This search goes through 12 tin-doped crystals to find one with a substitution energy of 5.845 eV, within 0.300 eV. The substitution energy is calculated with PBEsol in VASP, one candidate at a time. Here is the distance to the site's neighbours of every candidate, taken from earlier calculations:

| candidate | crystal structure | defect | mean distance to neighbours (Å) |
|---|---|---|---|
| InHg | R-3m | Sn-doped, +2.4% biaxial strain in the (0001) plane, cell of 32 atoms | 3.025 |
| AlGaSbP | R3m | Sn-doped, cell of 28 atoms | 2.729 |
| PbO2 | P4_2/mnm | Sn-doped, cell of 24 atoms | 2.093 |
| ZrHfTiN3 | P3m1 | Sn-doped, +3% biaxial strain in the (0001) plane, cell of 24 atoms | 2.233 |
| Nb3Al | Pm-3n | Sn-doped, cell of 32 atoms | 2.939 |
| MgZnO2 | P3m1 | Sn-doped, cell of 36 atoms | 2.212 |
| YVO4 | I4_1/amd | Sn-doped, cell of 36 atoms | 1.931 |
| LiBeAs | P4/nmm | Sn-doped, cell of 24 atoms | 2.495 |
| Ba2SiO4 | Pnma | Sn-doped, cell of 28 atoms | 1.948 |
| Zr5Pb3 | P6_3/mcm | Sn-doped, cell of 32 atoms | 3.081 |
| AlGa3In4N8 | P3m1 | Sn-doped, cell of 48 atoms | 2.074 |
| Si7Ge | Pmm2 | Sn-doped, cell of 32 atoms | 2.538 |

Earlier results for tin-doped crystals show that those with a larger distance to the site's neighbours mostly have a lower substitution energy. We can use this to guide the choice.

1. The first candidate is Sn-doped Zr5Pb3, and its substitution energy comes out as −0.827 eV.
2. Because the result is too low, we choose Sn-doped AlGa3In4N8, whose distance to the site's neighbours of 2.074 Å is smaller. Its result is 0.253 eV.
3. That falls short, so the next candidate is Sn-doped YVO4, with a smaller distance to the site's neighbours of 1.931 Å. Its result is 6.829 eV.
4. A straight line through the last two results puts the target at a distance to the site's neighbours of about 1.952 Å. Among the crystals left, Sn-doped Ba2SiO4 comes nearest (1.948 Å), and it gives 5.691 eV.

This crystal matches the target, which ends the search after four runs.